Using VASP with PBE, I looked for the pressure at which the lattice parameter c of CoAg (R-3m) came to 13.2479 Å, allowing a deviation of 0.0200 Å. The set of settings open to calculation was 0, 3, 6, 9 and 12 GPa, and nothing else.

Starting at 6 GPa, I got 13.4339 Å. The result so far was too high, and pressure usually shortens the lattice parameters. That pointed to 9 GPa as the next setting, which gave 13.3299 Å.

From a linear estimate based on the last two runs, the target lay at about 11.4 GPa. I used 12 GPa, the nearest setting available, and got 13.2380 Å. The result was within the tolerance, which ended the search after three runs.